SiGeO4 (Cmmm): determination of the biaxial strain in the (100) plane that yields a target band gap

This section describes a search for the biaxial strain in the (100) plane that brings the band gap of SiGeO4 (Cmmm) to 2.811 eV, with a tolerance of 0.030 eV. All runs use PBE in VASP. Only the settings -1, -0.5, 0, +0.5 and +1 % are available for runs.

The search is started at 0 %, where 2.696 eV is found. The value obtained so far lies below the target. To determine the direction in which to proceed, a run at +1 % is added, and 2.425 eV is obtained.

A linear estimate places the target at about -0.42 %. Since -0.5 % is the nearest setting available, the next run is made there, with a result of 2.830 eV. This is within the tolerance around the target of 2.811 eV, and the search is ended after three runs.